The goal is a maximum zone-centre phonon frequency without LO shift of 429.2 cm⁻¹, within 20.0 cm⁻¹, found among 11 crystals of space group Pm. The maximum zone-centre phonon frequency without LO shift of each candidate is calculated in turn with PBEsol in the unnamed plane-wave code. Here is the bulk modulus of each candidate, from earlier calculations.

```
candidate   bulk modulus (GPa)
Si7PbC8                    202
Si7SnC8                    208
HfSi4GeN8                  199
YAl2GaN4                   164
Si7GeC8                    218
Cd4Te2SeS                   47
Al6Sb3As2P                  63
Al2AsP                      79
Ta2VCN2                    293
Al3Ga2InP6                  82
Ga7BP8                      91
```

For crystals of space group Pm, the bulk modulus and the maximum zone-centre phonon frequency without LO shift have mostly risen together in earlier results. So we pick candidates with that in mind.

Candidate one is Al6Sb3As2P, which gives 392.7 cm⁻¹.

The result is too low. We move to Al2AsP, whose bulk modulus is higher at 79 GPa, and get 428.3 cm⁻¹.

Found it after two runs. The search ends.